# The volume per atom of TiTaCo3Ru3 (P4mm) versus the biaxial strain in the (001) plane, and where it meets the target

At what biaxial strain in the (001) plane does TiTaCo3Ru3 (P4mm) get a volume per atom of 12.99 Å³, within 0.02 Å³? Calculations with PET-OMat-S in UPET answer that. Runs were only possible at -3, -2, -1 and 0 %, so the answer is limited to those points.

The first run, at 0 %, gives 13.19 Å³. The value so far is too high. Since stretching a crystal usually gives it more volume, the next setting to try is -2 %, which gave 12.98 Å³. Close enough: the result is within tolerance, and two runs were needed in total. To hit 12.99 Å³ exactly, interpolation between runs suggests about -1.90 %.